Target: a formation energy of -0.469 eV/atom, within 0.100 eV/atom, among 14 crystals that contain niobium. Candidates were calculated one by one with PBEsol in VASP.

The table gives the mean nearest-neighbour distance of each candidate, taken from earlier calculations.

```
candidate   structure  mean nearest-neighbour distance (Å)
SrNbO3         P4/mbm                                2.147
Zr2NbN3         P-3m1                                2.237
ScTaNbAlO8         Cm                                1.902
Nb3Au5          Im-3m                                2.829
Ti2NbRu3       P4/mmm                                2.644
RbK2Nb3O9        P3m1                                2.073
Nb2Al3Ni     P6_3/mmc                                2.549
ZrNb3C2N2          Pm                                2.216
CaLiHfNbO6      F-43m                                2.142
Ta2Nb3C5         R-3m                                2.218
TaNbN              Cm                                2.140
NbSbO4           Cmmm                                2.026
Nb5As6       P6_3/mcm                                2.578
Nb3Pt4         I4/mmm                                2.714
```

Earlier results for crystals that contain niobium suggest that the formation energy is mostly higher where the mean nearest-neighbour distance is larger, and the search uses this as a guide.

The search starts with TaNbN, giving -1.091 eV/atom.

Below the target, hence a larger mean nearest-neighbour distance: Zr2NbN3, with 2.237 Å, gives -1.722 eV/atom.

With Zr2NbN3 the result drifted away from the target, against expectation from the mean nearest-neighbour distance. So the mean nearest-neighbour distance is not all that counts, and we went on. Since the value falls short, we chose Nb2Al3Ni, with a larger mean nearest-neighbour distance of 2.549 Å, and obtained -0.520 eV/atom.

This is the crystal sought, so the search ends here.